The search covers 10 crystals of space group Cm and looks for a density of 3.8 g/cm³, allowing 0.2 g/cm³. Candidates are calculated singly with r2SCAN, using VASP.

For all candidates the mean atomic mass is known in advance, as the following table shows.

<table>
<tr><th>candidate</th><th>mean atomic mass (u)</th></tr>
<tr><td>Al2GaIn2SbAs4</td><td>77.48</td></tr>
<tr><td>Hg7Te5Se2</td><td>157.15</td></tr>
<tr><td>Ta2W4C5N</td><td>97.61</td></tr>
<tr><td>AlGa2InSb3As</td><td>90.18</td></tr>
<tr><td>In4BP5</td><td>62.50</td></tr>
<tr><td>Mg2TeS</td><td>52.07</td></tr>
<tr><td>WMoAsP3</td><td>74.61</td></tr>
<tr><td>Pb6Te3Se2S</td><td>151.33</td></tr>
<tr><td>AlGa3In2Sb2As4</td><td>84.08</td></tr>
<tr><td>Si5Ge3Sn2</td><td>59.57</td></tr>
</table>

Among crystals of space group Cm, earlier results show that those with a higher mean atomic mass mostly have a higher density. This guides the choice of the next candidate.

Beginning with Al2GaIn2SbAs4, the workflow obtains a density of 4.9 g/cm³. With the last result too high, In4BP5 is chosen next for its lower mean atomic mass of 62.50 u. Its calculation gives 4.6 g/cm³. This is too high, so the next candidate should have a lower mean atomic mass. The choice is Mg2TeS, whose mean atomic mass is 52.07 u, and it gives 3.1 g/cm³. Drawing a straight line through the two most recent results places the target near a mean atomic mass of 56.94 u. The nearest remaining crystal is Si5Ge3Sn2, at 59.57 u, which yields 4.2 g/cm³. The search finishes without success after four runs. The computed values, read together with the selection rule, narrow the expected mean atomic mass to the range from 52.07 u to 59.57 u, and no candidate that has not yet been run lies within it. The closest of the completed calculations was for Si5Ge3Sn2, which gave 4.2 g/cm³.